At which biaxial strain in the (001) plane does NbVP2 (Imm2) reach a Fermi velocity of 2.744 ×10⁵ m/s, within 0.010 ×10⁵ m/s? This is answered with PBEsol calculations in Elk. The crystal structures had been relaxed beforehand with a different method, PBE. Only the settings -4.5, -3, -1.5 and 0 % are available for calculation.

The first run, at 0 %, gives 2.486 ×10⁵ m/s. At the starting setting, which lies at one end of the range, the value came out too low. All remaining candidates lie on one side of this setting. Of these, -1.5 % was run next. Its result is 2.630 ×10⁵ m/s. From a straight line through the last two results, the target lies at about -2.7 %. The next run is at -3 % and gives 2.715 ×10⁵ m/s. A larger step in the same direction is needed. The run at -4.5 % gives 2.751 ×10⁵ m/s. The deviation from 2.744 ×10⁵ m/s is within the tolerance. In total, the search took four runs. Interpolating between the runs, the exact target of 2.744 ×10⁵ m/s lies at about -4.21 %.